Tuning the density of Al2AsP (R-3m) by biaxial strain in the (0001) plane

To find out which biaxial strain in the (0001) plane brought the density of Al2AsP (R-3m) to 3.788 g/cm³ (within 0.006 g/cm³), I did a series of calculations in GPAW 26.7.0 with revPBE. The calculations could only be run at -1, 0, +1 and +2 %.

The first run, at 0 %, gave 3.742 g/cm³. Since stretching a crystal usually lowers its density and the current value was too low, the next run went to -1 %. That run gave 3.788 g/cm³. That matched the target of 3.788 g/cm³ within the tolerance, so I stopped.